I tried to determine the biaxial strain in the (0001) plane at which B2AsP (P3m1) reaches a mean nearest-neighbour distance of 2.0120 Å, allowing a deviation of 0.0020 Å. All runs were done with SCAN in GPAW. Only -2.4, -1.2, 0, +1.2 and +2.4 % could be used as settings in my runs.

My first run, at -2.4 %, gave 1.9662 Å. Because stretching a crystal usually moves its atoms apart, and my value was too low, I tried 0 % next and obtained 1.9903 Å. Using the last two runs for a linear estimate, I expected the target at roughly +2.2 %. At +2.4 %, the closest setting I had, the result was 2.0128 Å. Because this result is within the tolerance of the target, I did not need any further runs.